The task is to find the biaxial strain in the (0001) plane at which GeSiC2 (P-6m2) has a minimum direct gap of 2.838 eV, to within 0.010 eV. The minimum direct gap is calculated with PBE0@PBE in GPAW. All crystal structures had first been relaxed with PBE+D3(BJ), and the calculations start from these. Runs are possible at -0.75, 0, +0.75 and +1.5 % and at no other setting.

The first run, at 0 %, gives 2.965 eV. The first result exceeds the target. A second point is needed to see the direction, so we calculate at −0.75 % and get 3.033 eV. A straight line through the last two runs reaches the target at about +1.40 %. The nearest available setting is +1.5 %, which gives 2.837 eV. The search is therefore complete after three runs, with the result within the tolerance.